### Finding the biaxial strain in its plane that gives AlGe2SbS5 (single layer) a target film height

The aim here is to find the biaxial strain in its plane at which AlGe2SbS5 (single layer) has a film height of 12.191 Å, within 0.020 Å, using PBEsol calculations in VASP 6.6.1. Calculations can be carried out only at -1.6, -0.8, 0, +0.8 and +1.6 %, so any answer is restricted to these settings.

We start at 0 %, which gives 12.270 Å. The result exceeds the target. To establish the direction, a further run is made at +1.6 %, returning 12.085 Å.

A linear estimate from the last two results puts the target at roughly +0.68 %, so the next run is at +0.8 %. It gives 12.178 Å. As this falls within the tolerance, the search is complete after three runs.